This section describes a search among 14 crystals that contain aluminium for a formation energy of -3.186 eV/atom, within a tolerance of 0.100 eV/atom. Each candidate was calculated in turn with r2SCAN as implemented in the unnamed code. Earlier calculations give the volume per atom of every candidate. These values are collected in the table below.

| candidate | structure | volume per atom (Å³) |
|---|---|---|
| ScAl2GaO6 | R3 | 9.54 |
| TaAlMoC | P-6m2 | 13.79 |
| AlCuAg2 | P3m1 | 15.40 |
| ScAl2GaN4 | Pm | 11.60 |
| Al2In3Sb5 | I-4m2 | 32.79 |
| Al2GaB2As5 | Imm2 | 18.93 |
| Al3Ir2 | P-3m1 | 15.49 |
| VAl2Ge | P4/mmm | 14.80 |
| La2LuAl3O9 | P-3m1 | 10.50 |
| Al2Ga3InN6 | P3m1 | 11.71 |
| LaTiAl2O6 | R32 | 10.20 |
| Al2In3As5 | I-4m2 | 26.10 |
| Y2AlN3 | C2/m | 13.01 |
| AlIn4N5 | R3m | 14.54 |

Among crystals that contain aluminium, a larger volume per atom mostly goes with a higher formation energy, according to earlier results. This guides which candidate to try next. For the first candidate, Al2In3Sb5, the calculation yields a formation energy of -0.238 eV/atom. Since the result is too high, we moved to a smaller volume per atom and calculated Al3Ir2 (15.49 Å³), obtaining -0.852 eV/atom. Too high a value calls for a smaller volume per atom. The next candidate is LaTiAl2O6, at 10.20 Å³, and it gives -3.221 eV/atom. With this result, the crystal is identified after three runs.